**Setting the mean nearest-neighbour distance of LuBO3 (R-3c) by varying the biaxial strain in the (0001) plane**

We search for the biaxial strain in the (0001) plane that sets the mean nearest-neighbour distance of LuBO3 (R-3c) to 1.5660 Å within 0.0008 Å. Each run uses CHGNet 0.3.0 in the chgnet package. Calculations are available only at -2, -1, 0, +1 and +2 %.

At 0 %, the first calculation yields 1.5574 Å. The result to date is too low. The next step follows from the fact that stretching a crystal usually moves its atoms apart. Setting +1 % gives 1.5616 Å.

We draw a straight line through the last two results. It reaches the target at about +2.0 %. At +2 %, the nearest option, we obtain 1.5657 Å. It matches 1.5660 Å within the tolerance. The search ends after three runs.